## Adjusting strain along [001] under uniaxial stress to set the volume per atom of Ga3Ni5 (Cmmm)

The aim is to find the strain along [001] under uniaxial stress at which the volume per atom of Ga3Ni5 (Cmmm) equals 11.496 Å³ to within 0.006 Å³. Calculations were performed with PBEsol in VASP 6.6.1. Within this data set, the setting takes the values -2, -1, 0, +1 and +2 % only.

The first run, at 0 %, gives 11.429 Å³.

It is known that stretching a crystal usually gives it more volume. As the value so far is too low, the next run used +1 % and yielded 11.460 Å³.

From a straight line through the previous two runs, the target is expected at about +2.2 %. The next run was therefore made at +2 % and gives 11.494 Å³.

This meets the target within the tolerance, so the search terminates.